Choice of a crystal with a prescribed shear modulus from crystals that contain oxygen

Which of 8 crystals that contain oxygen comes to a shear modulus of 29.92 GPa, within 2.00 GPa? Calculations with MACE-MPA-0 in MACE 0.3.16, made one candidate at a time, answer this. Earlier calculations provide the following values of the volume per atom for the candidates.

```
candidate          volume per atom (Å³)
MgZn2CdO4 (P1)                    14.03
La8Se7SO4 (P1)                    24.40
CdCo7O8 (P3m1)                    12.88
CdAl2O4 (Pnma)                    10.83
Ba2RuSnO6 (Fm-3m)                 14.22
Sr2MnInO5F (Pmmm)                 13.53
ScNbSn2O6 (Amm2)                  14.83
KNa2AuO (P4/mmm)                  23.39
```

Earlier results show a tendency among crystals that contain oxygen: a larger volume per atom mostly goes with a lower shear modulus. This served as a guide for the choice. A first calculation for KNa2AuO gave 18.13 GPa. As the result was below the target, the next candidate needed a smaller volume per atom. ScNbSn2O6, with 14.83 Å³, gave 29.02 GPa. With this result inside the tolerance, this crystal is the one sought, found after two runs.